Screening crystals of space group P3m1 that contain sulfur for a chosen Young's modulus

The task: among 13 crystals of space group P3m1 that contain sulfur, find one with a Young's modulus of 67 GPa, give or take 1 GPa. Each candidate is calculated separately with Stillinger-Weber, using LAMMPS.

We start from the volume per atom of the candidates, which earlier calculations provide:

```
candidate   volume per atom (Å³)
Cd4Hg2SeS5                  25.4
Cd6Se5S                     27.2
Zn6Se5S                     22.3
Cd2Hg2SeS3                  25.7
ZnHg3Te2S2                  27.8
Zn5CdSeS5                   21.1
ZnCd5Se4S2                  25.8
Cd2HgTeS2                   27.5
Zn5Hg3SeS7                  22.1
Zn4Te2SeS                   24.9
Zn4SeS3                     20.6
Hg6Se5S                     27.6
Hg3TeSeS                    28.7
```

For crystals of space group P3m1 that contain sulfur, earlier results show the volume per atom and the Young's modulus mostly moving in opposite directions, so a larger volume per atom suggests a lower Young's modulus. That guides our choice.

First up is ZnCd5Se4S2, with a result of 85 GPa. That's above the target. Next is Hg3TeSeS, whose volume per atom is larger at 28.7 Å³, and it gives 45 GPa. A linear estimate from the last two results suggests a volume per atom of roughly 27.1 Å³. We take Cd6Se5S, whose volume per atom of 27.2 Å³ is nearest, and get 82 GPa. Using a linear estimate through the last two points, we aim for a volume per atom of about 27.8 Å³. That leads us to ZnHg3Te2S2, with 27.8 Å³, and the result is 50 GPa. From the last two results, a straight line points to a volume per atom of about 27.5 Å³. Among those left, Cd2HgTeS2 is closest with 27.5 Å³. The calculation gives 67 GPa. That matches the target of 67 GPa, so the search ends with this crystal.